### Finding the share of Se replaced by Te at which InCuSeS (P1) reaches a chosen mean nearest-neighbour distance

Our question concerns InCuSeS (P1): for which share of Se replaced by Te is its mean nearest-neighbour distance equal to 2.4302 Å, within a tolerance of 0.0030 Å? We answer it by calculation, using the unnamed plane-wave code with HSE06. Only the settings 0, 25, 50, 75 and 100 % are available for the calculations.

The first run, at 25 %, gives 2.4092 Å. We are below the target, and from one result we cannot yet tell the direction. We therefore calculate at 75 % as well, with the result 2.4308 Å. The result meets the target of 2.4302 Å within the tolerance, and no further runs are needed. An interpolation between the runs suggests that the value of exactly 2.4302 Å corresponds to roughly 73.6 %.